The search determines the biaxial strain in the (0001) plane at which the Fermi velocity of MnTe (NiAs type) reaches 2.887 ×10⁵ m/s to within 0.020 ×10⁵ m/s, using LDA calculations in CP2K 2026.2. Values exist only at 0, +1.2, +2.4 and +3.6 %, with no intermediate settings.

The search starts at 0 %, with 3.327 ×10⁵ m/s. The next run uses +2.4 % and gives 3.019 ×10⁵ m/s. It lies on the only remaining side, because the first run, at an extreme setting, was too high. A straight line through the last two runs reaches the target at about +3.4 %, and the nearest available setting, +3.6 %, gives 2.894 ×10⁵ m/s. As this lies within the tolerance, no further runs are needed. The search took three runs.